# Choosing the biaxial strain in the plane normal to [111] that gives BeS (zinc blende) a wanted volume per atom

We look for the biaxial strain in the plane normal to [111] at which BeS (zinc blende) has a volume per atom of 14.24 Å³. A deviation of up to 0.04 Å³ is accepted. The calculations use LDA in the unnamed code. We can run calculations at the following settings only: -2.5, -1.67, -1.25, -0.83, 0, +0.42, +0.83, +1.25, +1.67, +2.08 and +2.5 %.

A first calculation at 0 % yields 13.79 Å³. The current value is too low. From physics, stretching a crystal usually gives it more volume. The search therefore moves to +1.67 %. This run gives 14.16 Å³. The last two runs define a straight line. That line meets the target at about +2.03 %. The next run is at the nearest available setting, +2.08 %, and gives 14.25 Å³. This value is close enough to 14.24 Å³. The search ends after three runs.